Screening crystals of space group P-43m that contain carbon by effective electron mass

This search goes through 8 crystals of space group P-43m that contain carbon looking for an effective electron mass of 0.39 mₑ within 0.01 mₑ. The effective electron mass of each candidate comes from a separate PBEsol calculation in GPAW 26.7.0. Here is the band gap for each candidate, as found in earlier calculations.

| candidate | band gap (eV) |
|---|---|
| Zr3SnC4 | 0.33 |
| Si3C5 | 1.23 |
| Si3PbC4 | 2.00 |
| Li4AlGa3C4 | 1.07 |
| Ge3C5 | 1.14 |
| SiC7 | 2.51 |
| Li4Al3GaC4 | 0.96 |
| ZrSn3C4 | 1.68 |

Earlier results for crystals of space group P-43m that contain carbon show that those with a larger band gap mostly have a larger effective electron mass. This guides which candidate to try next. To begin, we calculate Zr3SnC4 and obtain 0.31 mₑ. That is too low, so we move to a crystal with a larger band gap: Li4AlGa3C4, at 1.07 eV. It gives 0.38 mₑ. Since the value is within the tolerance, this is the crystal the search was meant to find.